NiBi2 (C2/m): mean nearest-neighbour distance controlled by thickness of a film with (001) faces

We look for the thickness of a film with (001) faces that brings the mean nearest-neighbour distance of NiBi2 (C2/m) to 2.659 Å, within 0.002 Å, using PBE calculations in Quantum ESPRESSO. The accessible settings are limited to 5.5, 10.9, 16.4 and 21.8 Å.

The first run, at 5.5 Å, gives 2.645 Å.

Since the first run sat at one end of the range and came out too low, only the settings on the opposite side are left. 16.4 Å is next and gives 2.674 Å.

The target lies between the results at 5.5 Å and 16.4 Å, so the next run is at 10.9 Å. It gives 2.660 Å.

This matches the target of 2.659 Å within the tolerance, so the search ends after three runs.